# Tuning the density of SrCaTi2O6 (I-42m) by biaxial strain in the (001) plane

We want the biaxial strain in the (001) plane at which SrCaTi2O6 (I-42m) has a density of 4.597 g/cm³, with a tolerance of 0.010 g/cm³. Each run is a rigid-ion Morse calculation in LAMMPS. For this question, the set of allowed settings is fixed: -4.5, -3, -1.5 and 0 %.

The first setting tried is 0 %, which gives 4.533 g/cm³.

At this point the result is too low. It is known that stretching a crystal usually lowers its density. Applying this, the next setting is −1.5 %, and the run gives 4.602 g/cm³. This lies within the tolerance around the target, and the search is complete after two runs.